At which strain along [001] under uniaxial stress does the mean nearest-neighbour distance of ZrC (rock salt) reach 2.3458 Å, to within 0.0008 Å? Calculations with PET-MAD-S 1.6 in UPET 0.3.1 answer the question. The available runs cover 0, +1.5, +3 and +4.5 % and nothing in between.

Starting from 0 %, the calculation gives 2.3619 Å. The search began at one boundary of the settings, where the value proved too high. Moving to the only side left, it tries +3 % and finds 2.3508 Å.

Drawing a straight line through the last two points puts the target near +4.4 %. The closest setting we can use is +4.5 %, and it yields 2.3458 Å. This result falls inside the tolerance, and the search stops here.

For reference, the runs appear below in the sequence in which they were made.

```
strain (%)  mean nearest-neighbour distance (Å)
0                                        2.3619
3                                        2.3508
4.5                                      2.3458
```